This search varies the pressure for InPd2Ge (C222). The target is a density of 10.361 g/cm³, give or take 0.040 g/cm³. The calculations use PET-MAD-S 1.6 in UPET. We can run at 0, 2.5, 5, 7.5 and 10 GPa. No other settings are possible.

We start at 5 GPa. The result is 10.021 g/cm³. The value so far is too low. We know that pressure raises the density. This points to 10 GPa as the next setting. It gives 10.386 g/cm³. This is close enough to the target of 10.361 g/cm³. The search is complete. Interpolated, the point where the value equals 10.361 g/cm³ lies near 9.66 GPa.